Target: a formation energy of -0.70 eV/atom, tolerance 0.03 eV/atom, among 11 crystals that contain zinc. The calculations use LDA in VASP and treat one candidate at a time.

Earlier calculations give the mean nearest-neighbour distance of each candidate:

```
candidate,structure,mean nearest-neighbour distance (Å)
ZnCd3S4,Cm,2.399
Zn7Te5SeS,Cm,2.477
Zn4Te3Se,P-43m,2.508
Cs2ZnS2,Ibam,2.768
TiZnTeO6,Cm,1.856
Zn4TeSe3,Cm,2.440
ZnCd2Te2Se,Imm2,2.620
LiZnAuSn,F-43m,2.788
ZnAlBS4,I-4,2.018
MgZnCd4Se3S3,Pm,2.454
ZnHgTeS,P3m1,2.431
```

In crystals that contain zinc, a larger mean nearest-neighbour distance usually comes with a higher formation energy, according to earlier results. The search relies on this.

The candidate Zn4TeSe3 goes first and gives -0.57 eV/atom. The result exceeds the target. We move to a smaller mean nearest-neighbour distance and pick ZnCd3S4 (2.399 Å), which gives -0.72 eV/atom. This crystal is the one the search looks for, and the search ends after two runs.